**Finding the pressure that gives Si3GeC2 (P3m1) a target mean nearest-neighbour distance**

For Si3GeC2 (P3m1), we search for the pressure that gives a mean nearest-neighbour distance of 1.936 Å within 0.001 Å, using LDA in CP2K 2026.2. For this question, the data set offers runs at 0, 1.5, 3 and 4.5 GPa and nowhere else.

We start at 3 GPa and obtain 1.942 Å.

The current value is too high, and pressure usually brings the atoms closer together. The search therefore continues with 4.5 GPa, where it finds 1.936 Å.

The target, 1.936 Å, is reached within the tolerance, and the search stops.